Goal for Co2NiPtSi4 (Pm): find the pressure that gives a lattice parameter a of 5.241 Å, to within 0.001 Å. Runs are done in UPET at the PET-OMat-S level. We can set up runs at 0, 1.5, 3, 4.5 and 6 GPa and at no other setting.

The first setting tried is 0 GPa, which gives 5.271 Å. So far the value is too high. Known from physics: pressure usually shortens the lattice parameters. Next run uses 1.5 GPa and gives 5.263 Å. On a linear estimate the target lies at about 5.6 GPa. The closest setting that can be run is 6 GPa: 5.242 Å. Close enough to 5.241 Å. Stopped after three runs.